Selecting from crystals that contain phosphorus by formation energy

Among 10 crystals that contain phosphorus, we look for a formation energy of -0.3693 eV/atom within 0.0800 eV/atom, computing each candidate with SevenNet-l3i5+D3(BJ) in SevenNet.

Earlier calculations give the volume per atom for every candidate, as the following table shows.

```
candidate,structure,volume per atom (Å³)
ScPdP,half-Heusler,18.27
In4SbAs2P,Amm2,29.33
Mg2PCl,R3m,23.88
Al3InP2O10,P1,10.43
Ga2AsP,P-4m2,21.38
Ga3In2As4P,R3m,24.56
KPH2SeO3,Cm,14.86
Al4SbAs2P,Amm2,23.69
AlInPO5,P1,11.84
Ga4SbAs2P,Amm2,23.41
```

The choice follows a trend seen in earlier results for crystals that contain phosphorus. Those with a larger volume per atom mostly also have a higher formation energy. The search opens with In4SbAs2P. Its formation energy is -0.1293 eV/atom. Since the result is too high, we go to a smaller volume per atom: Ga3In2As4P, at 24.56 Å³, gives -0.2514 eV/atom. From a linear estimate through the last two points, the target lies at a volume per atom of about 19.95 Å³. Ga2AsP, at 21.38 Å³, comes closest and returns -0.3616 eV/atom. This crystal is the one the search looks for, and the search ends after three runs.